Using PET-OMat-S in UPET, we looked for the pressure at which the lattice parameter a of WMoO6 (P4/mmm) comes to 3.8086 Å, allowing a deviation of 0.0030 Å. The available runs are restricted to 0, 2.5, 5 and 10 GPa, and intermediate settings were not computed.

The search began at 0 GPa, where the value is 3.8384 Å.
So far the result is too high. Because pressure usually shortens the lattice parameters, the search continued with 2.5 GPa and obtained 3.8233 Å.
The last two runs, joined by a straight line, suggest roughly 4.9 GPa, and the nearest setting we could use, 5 GPa, yields 3.8089 Å.
This is within the tolerance, which ends the search after three runs.